### Shear strain between [001] and [110] as a handle on the band gap of SiC (zinc blende)

Which shear strain between [001] and [110] gives SiC (zinc blende) a band gap of 1.646 eV, within 0.010 eV? Calculations with r2SCAN in the unnamed code will tell us. Our options for the calculation are 0, +1.2, +2.4 and +3.6 %. Any answer has to be one of these.

At 0 %, the first calculation comes out at 1.713 eV.

Look at where we started: an end of the range, and the value was already too high. Only one direction is left, so we go to +1.2 %, which gives 1.651 eV. That is within the tolerance, so we stop.